Target: a volume per atom of 26.249 Å³, within 0.500 Å³, among 15 crystals of space group Fm-3m that contain chlorine. Calculations run one candidate at a time, with PET-OMat-S in UPET 0.3.1. The mean atomic mass is already known for every candidate and is listed below.

| candidate | mean atomic mass (u) |
|---|---|
| K2TaCl6 | 52.43 |
| Rb2TiCl6 | 47.94 |
| Li2PtCl6 | 46.85 |
| K2LiLaCl6 | 43.67 |
| Rb2TaCl6 | 62.73 |
| Cs2TaCl6 | 73.27 |
| K2LiSbCl6 | 41.96 |
| Cs2InBiCl6 | 80.23 |
| K2CuSbCl6 | 47.62 |
| Cs3ScCl6 | 65.64 |
| Cs2AgSbCl6 | 70.81 |
| K2ReCl6 | 53.01 |
| Cs2LiLaCl6 | 62.44 |
| Na6MnCl8 | 31.77 |
| Rb2HfCl6 | 62.46 |

Guide for the choice: in earlier results for crystals of space group Fm-3m that contain chlorine, mean atomic mass and volume per atom mostly rise together, a higher mean atomic mass with a larger volume per atom. First candidate: Cs2InBiCl6, with a volume per atom of 37.916 Å³. That is too high, so the next candidate should have a lower mean atomic mass: K2LiLaCl6, with 43.67 u, which gives 30.158 Å³. The value lies above the target. A lower mean atomic mass is called for, and Na6MnCl8, at 31.77 u, gives 24.228 Å³. Since the value is too low, K2LiSbCl6 is tried next for its higher mean atomic mass of 41.96 u. It gives 28.372 Å³. Target 26.249 Å³ not reached. The rule behind the search and the results to date point to a mean atomic mass between 31.77 u and 41.96 u. No untried candidate lies there. The closest result came from Na6MnCl8, with 24.228 Å³.